The formation energy of Ba3Zr2SnO9 (Cmmm) as a function of share of Ba replaced by Sr

We ask at which share of Ba replaced by Sr the formation energy of Ba3Zr2SnO9 (Cmmm) reaches −3.029 eV/atom, within 0.001 eV/atom, and answer with MACE-MPA-0 calculations in MACE 0.3.16. Runs are available at 0, 33.3, 66.7 and 100 % and at no other setting.

A first calculation at 100 % gives −3.019 eV/atom.

With the first run at an end setting already too high, the search continues in the one direction left open. It tries 33.3 % and obtains −3.029 eV/atom. The value is close enough to the target, so the search concludes after two runs.